### Search for a target bulk modulus among crystals of space group P-62m that contain silicon

To find which of 16 crystals of space group P-62m that contain silicon had a bulk modulus of 248.08 GPa (tolerance 4.00 GPa), I calculated the bulk modulus candidate by candidate using VASP 6.6.1 with PBEsol.

The formation energy of each candidate was already known from earlier calculations:

| candidate | formation energy (eV/atom) |
|---|---|
| ZrPdSi | −1.04 |
| ScPdSi | −1.04 |
| HfTiSi | −0.81 |
| TaPdSi | −0.61 |
| NbWSi | −0.49 |
| Pd6Si2Ge | −0.68 |
| Ti3Co3Si2Ge | −0.79 |
| ZrTiSi | −0.86 |
| Cu2Si | −0.05 |
| NbPdSi | −0.70 |
| PdPtSi | −0.77 |
| Pt2Si | −0.67 |
| TiTaSi | −0.67 |
| TiNbSi | −0.73 |
| Pd2Si | −0.76 |
| Ru2Si | −0.33 |

Earlier results for crystals of space group P-62m that contain silicon showed that those with a higher formation energy mostly had a higher bulk modulus, so I used that to guide the choice.

1. My first pick was Ti3Co3Si2Ge, with a result of 195.57 GPa.
2. Too low, so I moved to a higher formation energy and tried NbWSi, whose formation energy is −0.49 eV/atom. The result was 246.32 GPa.

Since that was close enough to 248.08 GPa, this crystal was the one sought.